For TiGeC2 (P6_3mc), the band gap should come to 1.879 eV, within 0.009 eV. Calculations with TASK in GPAW determine the biaxial strain in the (0001) plane needed. A relaxation with LDA preceded these calculations and fixed the structures. Calculations are available only at the following settings: -0.8, 0, +0.8 and +1.6 %.

We start at 0 % and obtain 1.810 eV. The result falls short of the target. A second run at +1.6 %, needed to find the direction, yields 1.903 eV. With the target between the values at 0 % and +1.6 %, the setting +0.8 % is tried. It yields 1.881 eV. This lies within the tolerance of the target, so the search ends after three runs. An interpolation between the runs gives about +0.777 % for exactly 1.879 eV.

The following table summarises each of these runs in the order in which they were made.

| strain (%) | band gap (eV) |
|---|---|
| 0 | 1.810 |
| 1.6 | 1.903 |
| 0.8 | 1.881 |